The aim is to find the strain along [11-20] under uniaxial stress at which Cu (hcp) has a volume per atom of 11.928 Å³, to within 0.005 Å³. I use PBE in SIESTA 5.4.2. Runs are available at 0, +1, +2 and +3 % and at no other settings.

Starting at 0 %, I get 11.832 Å³. So far the result is too low. Because stretching a crystal usually gives it more volume, the next run used +1 %. It gives 11.884 Å³.

From a straight line through the last two points, the target lies at roughly +1.8 %. I use +2 % and get 11.910 Å³. A linear estimate from the two latest runs gives about +2.7 %. The closest setting I can use is +3 %. It gives 11.931 Å³. This result lies within the tolerance of the target, and I stop after four runs.

The table below lists every run described above, in the order I made them.

```json
[
  {"strain (%)": 0, "volume per atom (Å³)": 11.832},
  {"strain (%)": 1, "volume per atom (Å³)": 11.884},
  {"strain (%)": 2, "volume per atom (Å³)": 11.910},
  {"strain (%)": 3, "volume per atom (Å³)": 11.931}
]
```